This search concerns 13 films with (010) faces, of which one with an ionisation energy within 0.09 eV of 4.89 eV is to be found. Each candidate is evaluated separately in GPAW with LDA.

For each candidate, the band gap has been obtained in earlier calculations. These values are listed here.

\begin{tabular}{lrrr}
\hline
candidate & crystal structure & film & band gap (eV) \\
\hline
ZnCdSb3I(010) & Cc & 5.0 Å & 0.82 \\
BiSb3Te4S2(010) & Cm & 4.2 Å & 1.03 \\
K2PtS2(010) & Immm & 13.7 Å & 0.54 \\
Mg4CdO5(010) & Immm & 6.5 Å & 2.28 \\
AlInCu2O4(010) & C2/m & 7.5 Å & 0.34 \\
YTaO4(010) & P2/c & 5.4 Å & 4.71 \\
Bi3SbTe4S2(010) & Cm & 6.3 Å & 0.58 \\
Ga2S3(010) & Cc & 6.3 Å & 1.90 \\
La2S3(010) & Pnma & 6.1 Å & 1.71 \\
Pt2TeSeS2(010) & Cm & 3.8 Å & 0.44 \\
Si2N2O(010) & Cmc2\_1 & 11.0 Å & 3.12 \\
GeSnTe2(010) & Cm & 4.3 Å & 0.42 \\
Ga3AsP2(010) & Imm2 & 17.5 Å & 0.79 \\
\hline
\end{tabular}

The choice of candidates is guided by earlier results for films with (010) faces, in which a larger band gap mostly goes with a higher ionisation energy. Starting with K2PtS2(010), a value of 4.24 eV was obtained. Being below the target, the result points to a larger band gap. For La2S3(010) (band gap 1.71 eV), the calculation gave 5.18 eV. A straight line through the last two results put the target at a band gap of about 1.35 eV. Of the remaining candidates, BiSb3Te4S2(010) came nearest (1.03 eV) and gave 4.90 eV. This is within the tolerance of the target, so this crystal is the one sought, and the search was ended after three runs.